We searched 9 crystals that contain zinc for a crystal whose band gap equals 0.208 eV to within 0.030 eV, calculating one candidate at a time with PBE in FLEUR MaX-R8.1. Before the properties were calculated, each structure had been relaxed at the PBEsol level.

The following table gives the mean atomic mass of each candidate, which was available beforehand.

```
candidate,structure,mean atomic mass (u)
Zn3Pt3Si2,Pmmm,105
Cu2ZnSnS4,I-4,55
Mg2ZnCdO4,P4mm,36
ZnTe,P6_422,96
ZnPdPb2,Pmm2,147
Ca2ZnN2,I4/mmm,35
La2Zn3Ni3PdGe3,P3m1,81
CaZn5,P6/mmm,61
MgZn2AsP,P3m1,52
```

For crystals that contain zinc, previous results indicated that a higher mean atomic mass was mostly accompanied by a smaller band gap. This trend was used to choose the next candidate.

The initial candidate, Zn3Pt3Si2, gave a band gap of 0.000 eV. Since the value fell short of the target, the next candidate had a lower mean atomic mass. This was La2Zn3Ni3PdGe3 (81 u), which gave 0.000 eV. The value was below the target. A crystal with a lower mean atomic mass, Cu2ZnSnS4 at 55 u, was calculated next and yielded 0.178 eV. This crystal met the requirement, and the search ended after three runs.